Which of 13 crystals of space group Pm has a density of states near the Fermi level of 0.237 states/eV per atom, within 0.010 states/eV per atom? We calculate the density of states near the Fermi level with r2SCAN in the unnamed code, one candidate at a time. Before these calculations, we relax the crystal structures with PBE.

We already know the mean atomic mass of every candidate, as the table shows.

| candidate | mean atomic mass (u) |
|---|---|
| Ni2Pt2Si3Ge | 83 |
| Ni3IrSi4 | 60 |
| Si3Ge2SnC2 | 47 |
| PtIr3SiGe3 | 127 |
| In3Cu2Ag5 | 101 |
| TiNb3Ru5Mo | 93 |
| Ni3PtSi4 | 60 |
| CoNiPt2Si4 | 78 |
| TaSi3Ge2C2 | 54 |
| Al3Ga3Ni2Pt2 | 80 |
| Pd2Pt2Si3Ge | 95 |
| TiNi2PtSi4 | 59 |
| TiPt3Si4 | 93 |

Among crystals of space group Pm, a higher mean atomic mass mostly goes with a higher density of states near the Fermi level, according to earlier results. This guides our next pick.

The first candidate is TiNi2PtSi4. It gives 0.301 states/eV per atom.

We need a lower value, so we choose Si3Ge2SnC2, with a lower mean atomic mass of 47 u. Its result is 0.235 states/eV per atom.

That value matches the target, 0.237 states/eV per atom, and the search ends after two runs.